Target for YCo5 (P6/mmm): a density of states near the Fermi level of 1.35 states/eV per atom, within 0.01 states/eV per atom. I vary the share of Co replaced by Fe and calculate each setting with PBEsol in VASP. The settings available to me are 0, 3.33, 6.67 and 10 %, and no others.

At 0 % the first run gives 1.46 states/eV per atom. With the first run at an end of the range and its value too high, only settings on one side remain. I tried 3.33 % and got 1.41 states/eV per atom. Taking the last two points as a straight line puts the target at roughly 7.3 %, so I go to 6.67 %, the nearest setting. It gives 1.35 states/eV per atom. That is within the tolerance, so I stop here after three runs.